We sought the share of In replaced by Al at which the mean nearest-neighbour distance of GaIn3N4 (Pm) reaches 1.9686 Å, within 0.0080 Å, using PET-MAD-S 1.6 calculations in UPET. Runs can be carried out only at 0, 33.3, 66.7 and 100 %, with no intermediate settings.

We began at 66.7 %, which yields 1.9221 Å.

With the value below the target and only one point available, we added a run at 33.3 %, which yields 1.9653 Å.

Since this is within the tolerance, the search is complete after two runs.